### Finding the pressure that gives BaZnF4 (R-3m) a chosen band gap

Runs with GLLB-SC in GPAW 26.7.0 are used to find the pressure that brings the band gap of BaZnF4 (R-3m) to 8.42 eV, within 0.05 eV. The crystal structures come from an earlier relaxation with PBEsol. Calculations are available only at 0, 5, 10 and 15 GPa.

Starting at 0 GPa, the value is 7.49 eV. Too low at the end of the range: the first run leaves only one side to search. Running 5 GPa next gives 7.74 eV. A linear estimate from the last two runs puts the target near 18.6 GPa. The closest available setting is 15 GPa, which gives 8.43 eV. The search therefore ends, since the result is within the tolerance.

The following table gives every run in the sequence in which it was carried out.

```
pressure (GPa)  band gap (eV)
0                        7.49
5                        7.74
15                       8.43
```